Which of the crystals of three elements has the wanted density?

Which of 14 crystals of three elements has a density of 9.9 g/cm³, to within 0.2 g/cm³? We calculate the density for one candidate at a time, using SevenNet-l3i5 in SevenNet 0.13.0.

Before any calculation, the mean atomic mass of all candidates is known. It is listed below.

```
candidate,mean atomic mass (u)
Co2SiO4 (spinel),30
SiGeO4 (C2/m),27
ScZn2Au (Heusler),93
CdAl2O4 (Cmcm),33
Ru2AsP (Pmc2_1),77
In3BN4 (P3m1),51
BaBiO3 (cubic perovskite),79
InIrO4 (I4_1md),62
Sr3Ir2O7 (Ccce),63
AlGa3O6 (Cm),33
BaPt2S3 (P4_12_12),104
Ti3Mn3Sn2 (P-6m2),68
Ag3Au5Sn8 (C2/m),141
YTaO4 (P4/nbm),56
```

Earlier results for crystals of three elements show that those with a higher mean atomic mass mostly have a higher density, and we use this to guide the choice among the candidates.

Beginning with Ti3Mn3Sn2, we find 7.1 g/cm³. That falls short, so we pick a candidate with a higher mean atomic mass, namely Ag3Au5Sn8 (141 u), which yields 9.8 g/cm³. The result meets the condition, so this is the crystal sought, found after two runs.